# Matching a required band gap within crystals that contain zinc

Among 9 crystals that contain zinc, I looked for one with a band gap of 0.69 eV to within 0.08 eV, running LDA in Quantum ESPRESSO on one candidate after the other. The crystal structures were relaxed with PBEsol beforehand, and these calculations use those geometries. Every candidate has a known mean atomic mass, shown in the following table.

```
candidate            mean atomic mass (u)
ZnO (P4_2/mnm)                         41
VZn3 (Cu3Au type)                      62
MnZn3 (Cu3Au type)                     63
MgZnO2 (I-42d)                         30
Mg2Zn3O5 (R3m)                         32
ZnHgO2 (R3m)                           74
MgZn2Cd3S6 (P3m1)                      57
ZnS (P6_3mc)                           49
Zn2Hg2TeSe2S (P3m1)                   106
```

Earlier results for crystals that contain zinc show that those with a higher mean atomic mass mostly have a smaller band gap. That guides the choice of the next candidate. I started with VZn3 and got a band gap of 0.00 eV. The result is below the target, so I moved to a crystal with a lower mean atomic mass, namely ZnO at 41 u. It gives 0.74 eV. The value is acceptably close to 0.69 eV, which makes this crystal the answer.